**Searching films with (001) faces for a target electron affinity**

This section looks for a crystal among 8 films with (001) faces whose electron affinity is 5.774 eV, within 0.200 eV. Candidates are calculated one after another with PBE+D3 in CP2K. From earlier calculations, the candidates have the following values of the band gap.

```
candidate    crystal structure                     film  band gap (eV)
TeO2(001)             P4_32_12                    7.4 Å          2.942
KI(001)                      –   10 Å, K at the surface          4.050
KF(001)              rock salt                   10.8 Å          5.271
MgZnO2(001)                  –   8 Å, Zn at the surface          1.316
GeO2(001)             P4_12_12                    9.0 Å          2.027
Rb2KI3(001)                  –  10 Å, Rb at the surface          4.032
Cs2KI3(001)                  –  10 Å, Cs at the surface          3.455
AlNO4(001)                P2_1                    7.9 Å          1.649
```

The choice of candidates follows a pattern seen in earlier results for films with (001) faces: a larger band gap mostly comes with a smaller electron affinity. Starting with TeO2(001), the calculation gives 3.742 eV. That is too low, so a crystal with a smaller band gap comes next: AlNO4(001), with 1.649 eV. It gives 6.627 eV. A straight line through the last two results puts the target at a band gap of about 2.031 eV. Of the remaining candidates, GeO2(001) comes nearest (2.027 eV), and it gives 5.899 eV. With this result, the search has found its crystal.